## Picking one of the crystals that contain antimony by its effective electron mass

Our task is to find a crystal. It should have an effective electron mass of 0.469 mₑ, within 0.020 mₑ. The candidates are 10 crystals that contain antimony, and we calculate them one by one with PBEsol in GPAW.

The next table shows one known value per candidate. It is the band gap, taken from earlier calculations.

| candidate | structure | band gap (eV) |
|---|---|---|
| Al4SbAs3 | Pmm2 | 0.77 |
| TaV2SbO10 | P4 | 1.55 |
| MgPbSb4O12 | P-31m | 2.26 |
| Na2LiSb | P6_3mc | 0.74 |
| KZnSb | P6_3mc | 0.32 |
| LuY3Pt4Sb4 | P-43m | 0.30 |
| Al4Sb2AsP | P3m1 | 0.34 |
| Al2Ga2InSb5 | C2 | 0.52 |
| Li2AgSbBr6 | Fm-3m | 0.54 |
| Al4SbAs2P | I-42m | 1.09 |

We can use earlier results for crystals that contain antimony. In these, a larger band gap usually comes with a larger effective electron mass. So the band gap helps us choose.

The search starts at Al4SbAs3. There the effective electron mass is 0.202 mₑ. The result is below what we want. We turn to Al4SbAs2P, which has a larger band gap of 1.09 eV. Its calculation gives 0.227 mₑ. The value lies below the target. The next candidate should have a larger band gap. TaV2SbO10 has 1.55 eV, and it gives 1.250 mₑ. This search ends without finding the wanted crystal. The results so far narrow the band gap down to a range. The search rule narrows it in the same way. That range runs from 1.09 eV to 1.55 eV. No untried candidate has a band gap inside it. The closest we came was Al4SbAs2P, at 0.227 mₑ.